**Shortest interatomic distance of ZnSnAs2 (chalcopyrite) as a function of uniaxial strain along x**

The question is which uniaxial strain along x gives ZnSnAs2 (chalcopyrite) a shortest interatomic distance of 2.456 Å, allowing 0.001 Å. It is settled by PBEsol calculations in the unnamed plane-wave code. Of all possible settings, only 0, +0.75, +1.5 and +2.25 % are covered by calculations.

At 0 %, the starting point, the result is 2.449 Å. The value so far is too low. Since stretching a crystal usually moves its atoms apart, the next setting is +0.75 %, on the side this points to. It gives 2.456 Å. That result meets the target of 2.456 Å within the tolerance, so no further runs are needed.